# K2AuAs (Cmcm): adjusting biaxial strain in the (001) plane to reach a wanted strain normal to the plane

We want to find the biaxial strain in the (001) plane at which K2AuAs (Cmcm) has a strain normal to the plane of −0.739 %, within 0.200 %. The runs are done with PBE, using SIESTA. The calculations are limited to a fixed set of settings, namely -2, -1, +1 and +2 %, and no values in between are available.

Starting at −1 %, we find 1.006 %. The value so far is too high. Since a crystal that is stretched in a plane usually gets thinner across it, the next setting should lie on the side this indicates, and so we take +2 %, which gives −1.575 %. From a linear estimate based on the last two runs, the target should lie near +1.0 %. The run at +1 %, as close as the settings allow, gives −0.818 %. That meets the tolerance, and we can stop after three runs.